The aim is to find a crystal among 12 crystals that contain carbon whose shear modulus is 27.9 GPa, accurate to 6.0 GPa. Candidates are run one at a time with PET-OMat-S in UPET.

Earlier calculations give the following formation energies for the candidates.

| candidate | structure | formation energy (eV/atom) |
|---|---|---|
| VGaSnC | P3m1 | 0.44 |
| TaVC2 | P-6m2 | -0.38 |
| Ta2Nb3MoC6 | P3m1 | -0.46 |
| TaNbW2C4 | P2/m | -0.17 |
| Nb3CrC2 | Cm | -0.32 |
| V2CN | P-6m2 | -0.76 |
| Ti5C2N3 | I4/mmm | -1.45 |
| Hf4Ti3C3N4 | I4mm | -1.43 |
| Rb4PdPtC4 | P-3m1 | -0.08 |
| TaV4WC6 | P-6 | -0.21 |
| TiTaNbC3 | I4mm | -0.72 |
| TaNb4C5 | P-6m2 | -0.16 |

Previous results for crystals that contain carbon point to a trend: a higher formation energy mostly comes with a lower shear modulus. The search follows this trend. The first candidate is TaV4WC6, and its shear modulus comes out as 166.7 GPa. This is above the target, so we move to a crystal with a higher formation energy, namely VGaSnC (0.44 eV/atom), which gives 31.5 GPa. With 31.5 GPa, VGaSnC meets the target of 27.9 GPa, after two runs in total.